Finding the pressure that gives Al2Cu2Ag2Au3 (P3m1) a set volume per atom

At which pressure does the volume per atom of Al2Cu2Ag2Au3 (P3m1) come to 15.83 Å³, within 0.05 Å³? We find out with EAM in LAMMPS. We can run the calculation only at 0, 1.5, 3, 4.5 and 6 GPa.

We begin with 0 GPa. This gives 16.10 Å³. Here pressure lowers the volume per atom. Our result is too high, so 1.5 GPa is the sensible next step. It yields 15.84 Å³. This lies within the tolerance of the target, so the search ends.